Exercise: screening crystals that contain zirconium for a chosen mean nearest-neighbour distance

I look among 8 crystals that contain zirconium for one with a mean nearest-neighbour distance of 2.1982 Å, within 0.0300 Å. Each candidate is calculated separately with MACE-MPA-0 in MACE.

For each candidate I already have the mean atomic mass, shown in the table below.

```
candidate,structure,mean atomic mass (u)
ZrTa3Nb2N3,Cm,95.8
SrCaZrTiO6,I-4,36.3
ScZrAg3Hg3,Pm,132.7
ZrTaCN,P3m1,74.5
Ca2ZrTiO6,Fm-3m,31.5
ZrTaAlC,P-3m1,77.8
ZrHf,WC type,134.9
ZrNbN,P3m1,66.0
```

Earlier results for crystals that contain zirconium show that those with a higher mean atomic mass mostly have a larger mean nearest-neighbour distance. I use this to choose the next candidate. My first calculation is for ScZrAg3Hg3, which gives 2.9657 Å. The result is above the target. I therefore choose ZrNbN, with a lower mean atomic mass of 66.0 u, and get 2.2166 Å. This is the crystal I was after, which ends the search.